Finding the biaxial strain in the (100) plane that gives Sr2TiRuO6 (P4/mmm) a target volume per atom

We want the volume per atom of Sr2TiRuO6 (P4/mmm) to come to 12.31 Å³, give or take 0.03 Å³, and we look for the biaxial strain in the (100) plane that does this. Each run is an r2SCAN calculation in VASP. Our choice is restricted to 0, +1.2, +2.4 and +3.6 %, because these are the only settings at which a run can be done.

At 0 %, the starting point, the result is 12.10 Å³.

At this point the value is too low. Recall that stretching a crystal usually gives it more volume. Following this, we move to +1.2 %, which gives 12.31 Å³.

This matches the target of 12.31 Å³ within the tolerance, so the search stops after two runs.